Using the unnamed code with PBE, we search for the uniaxial strain along z at which the shortest interatomic distance of Hf (hcp) equals 3.151 Å, allowing 0.004 Å. Runs can be performed at -3, -1.5, -1, -0.5, 0, +0.5, +1, +1.5, +2, +2.5 and +3 %, but not at any intermediate setting.

Starting at 0 %, we obtain 3.139 Å.
Given that stretching a crystal usually moves its atoms apart, we step from a result that is too low to +1.5 %. There we find 3.170 Å.
The last two runs suggest, on a straight line, a setting of about +0.58 %. We use +0.5 % and get 3.149 Å.
This lies within the tolerance, which completes the search.